This part asks at which biaxial strain in the (0001) plane the maximum zone-centre phonon frequency without LO shift of V2SiS2N2 (P-6m2) comes to 826.4 cm⁻¹, with a tolerance of 10.0 cm⁻¹. To answer this, calculations were run with MACE-MPA-0 in MACE 0.3.16. Calculations can only be carried out at the following settings: -2.4, -1.6, -0.8 and 0 %.

Starting at 0 %, the calculated value is 639.4 cm⁻¹.

Since the first result was too low and it came from the setting at the very end of the range, the search had to move in the only direction left. This led to −0.8 %, which gave 701.2 cm⁻¹.

The last two results suggest, using a straight line, that the target lies at about −2.42 %. The run at −2.4 %, the nearest available setting, gives 830.8 cm⁻¹.

This meets the target of 826.4 cm⁻¹ within the tolerance, and the search ends.

To make the steps easier to follow, every run described above is listed in the table below in the order it was made.

| strain (%) | max. phonon at Γ, no LO shift (cm⁻¹) |
|---|---|
| 0 | 639.4 |
| −0.8 | 701.2 |
| −2.4 | 830.8 |